**Searching crystals of four elements for a target mean nearest-neighbour distance**

Among 13 crystals of four elements, which one comes to a mean nearest-neighbour distance of 3.23 Å, within 0.03 Å? To find out, PBE+D3(BJ) calculations are run in VASP, one crystal at a time.

The table below gives the known mean atomic mass of each candidate.

```
candidate     structure  mean atomic mass (u)
CaZrI2O2           P4mm                 69.52
Y2C2IBr              Cm                 68.11
Bi3SbBr4O4         I4mm                 94.36
Ca2CdSnCl8         P4mm                 49.57
ZrHf2Se3S3         P3m1                 86.81
ScSb3Te2Se4         R3m                 98.13
In3Sb3Te5Se4         Cm                110.91
CsPbI2Cl         P4/mmm                125.87
GaSbTeSe2            Pm                 95.41
Hf2TaSe3S3         P3m1                 96.78
TaMoSe2S2         P-6m2                 83.16
LiAs2HO6            R32                 25.38
In2B2PN3           P3m1                 40.53
```

The choice is guided by a trend seen earlier for crystals of four elements. Those with a higher mean atomic mass mostly show a larger mean nearest-neighbour distance.

For ScSb3Te2Se4, the first candidate, the result is 2.85 Å. The value falls short, so the next choice is CsPbI2Cl, with a higher mean atomic mass of 125.87 u. It comes out at 3.24 Å. That matches the target 3.23 Å within the tolerance, and the search ends after two runs.